The volume per atom across crystals of space group P4/mmm: finding a match

We search 9 crystals of space group P4/mmm for a volume per atom of 17.022 Å³, allowing a deviation of 0.300 Å³. The calculations, one candidate at a time, use PBE in VASP 6.6.1.

The following table shows the known mean atomic mass of all candidates.

```
candidate	mean atomic mass (u)
AlCoNi6	54.8
InCuAu2	143.1
WMoN2	77.0
SrCoCO2	38.1
ZrGeN2	48.0
InCuPt2	142.1
LuGa5Co	83.2
Sr2ScTaO6	49.7
Ba2SrPbO	117.1
```

Among crystals of space group P4/mmm, earlier results show that the volume per atom is mostly larger when the mean atomic mass is higher, which gives us a sensible order in which to test the candidates.

The calculation for ZrGeN2, our first candidate, yields 12.236 Å³. The result lies below the target. Following the rule of thumb, we pick a crystal whose mean atomic mass is higher, namely LuGa5Co (83.2 u), and obtain 16.988 Å³. That makes this crystal the one sought, and no further candidates need to be checked.